At which biaxial strain in the (11-20) plane does the volume per atom of NiS (NiAs type) reach 12.961 Å³, within 0.020 Å³? Calculations with PBEsol in VASP answer this. The calculations are limited to -1.2, 0, +1.2 and +2.4 %.

First result: 12.646 Å³, at -1.2 %.
+1.2 % is run next, because the value is too low and stretching a crystal usually gives it more volume. It gives 12.853 Å³.
A linear estimate from the last two runs puts the target at about +2.5 %, so we run the closest setting, +2.4 %, and get 12.961 Å³.
That matches 12.961 Å³ within tolerance, so the search stops here, after three runs.